## Finding the isotropic strain that gives Sr (fcc) the wanted volume per atom

The goal is a volume per atom of 63.84 Å³, within 0.70 Å³, for Sr (fcc). The setting to adjust is the isotropic strain, and each run uses r2SCAN in the unnamed plane-wave code. For this exercise, the available settings are limited to -4.65, -4.41, 0, +2.51 and +3.93 %.

A first calculation at 0 % yields 56.74 Å³. So far the result is too low, and it is known that a stretched lattice has more volume per atom. The search therefore continues with +3.93 % and obtains 63.70 Å³. Since this is within the tolerance, no further runs are needed. In total the search took two runs.